### AlGaIn2O6 (P-6m2): setting the volume per atom by adjusting the biaxial strain in the (0001) plane

The question was at which biaxial strain in the (0001) plane the volume per atom of AlGaIn2O6 (P-6m2) reaches 11.23 Å³, to within 0.03 Å³. I've tried to answer it with PBE calculations in VASP. I should mention that I'm limited to -4.5, -3, -1.5 and 0 %, and runs at any other setting aren't possible.

To begin with I did a run at 0 % and got 11.63 Å³. So far the value had come out too high. As stretching a crystal usually gives it more volume, the sensible next step was −3 %, and that run gave 11.23 Å³. That falls within the tolerance, so no further runs were needed.